This section follows a search for the share of F replaced by Cl at which the Debye temperature of CsF (rock salt) equals 146.0 K within 2.0 K, using PBEsol in VASP. It is worth keeping in mind that the runs are limited to a fixed set of settings, namely 0, 25, 50, 75 and 100 %.

The first run, at 100 %, gives 135.5 K.
Since the first run, made at the end of the range, gave a value that was too low, every setting that could raise it lies on the same side. We take 75 % next and find 140.8 K.
A straight line through the last two runs reaches the target at about 50 %. The nearest setting available is 50 %, which gives 146.7 K.
This result is close enough to the target of 146.0 K, and the search stops after three runs.